Picking a crystal by its density: a look at crystals of space group P4_2/mnm

The search is for one of 13 crystals of space group P4_2/mnm with a density of 9.2 g/cm³, give or take 0.3 g/cm³. Each candidate is calculated in turn with PBE in the unnamed code.

The mean atomic mass of every candidate is already known:

```
candidate  mean atomic mass (u)
MgS                          28
BeBr2                        56
RbH2                         29
GaN                          42
Nb2W                        123
ZnS                          49
PtS2                         86
Be2Tl                        74
IrO2                         75
BP                           21
CoPdO2                       49
AlP                          29
Ca                           40
```

The choice is guided by a pattern seen earlier in crystals of space group P4_2/mnm. Those whose mean atomic mass is higher mostly have a higher density.

The search begins with PtS2, giving 7.6 g/cm³. The value lies below the target. A crystal with a higher mean atomic mass should help, so Nb2W (123 u) is next, giving 9.3 g/cm³. This crystal fits the target of 9.2 g/cm³, and the search ends here.